Among 14 crystals that contain silicon, I searched for an elastic constant C33 of 429 GPa within 10 GPa, running GFN1-xTB in tblite for one candidate at a time.

Each candidate already has a calculated volume per atom from earlier work. These are the values:

```
candidate	structure	volume per atom (Å³)
Si5Ge7	P3	23.3
Si3Ge2Sn	P3m1	24.1
Si3Ge3SnC	P3m1	20.8
ZrSi3C4	P3m1	12.6
NbSi3C4	P3m1	11.9
Si2PbN4	I-42d	12.5
Si9GeSn6	R3m	26.1
Si9Sn	I-4m2	22.8
Si7GeSnC7	P3m1	12.6
HfSi4C5	P3m1	12.3
Si5PbN8	R-3m	9.8
HfSi4C5	R3m	12.3
Si5PbC6	P31m	12.1
SiSn	P6_3/mmc	27.2
```

For crystals that contain silicon, previous results show a trend: larger volume per atom, mostly lower elastic constant C33. The choice of candidates follows it. Starting with Si3Ge2Sn, the elastic constant C33 comes out as 131 GPa. Too low, so next a crystal with a smaller volume per atom: Si5PbN8 (9.8 Å³), which gives 423 GPa. This crystal meets the target within the tolerance. Total: two runs.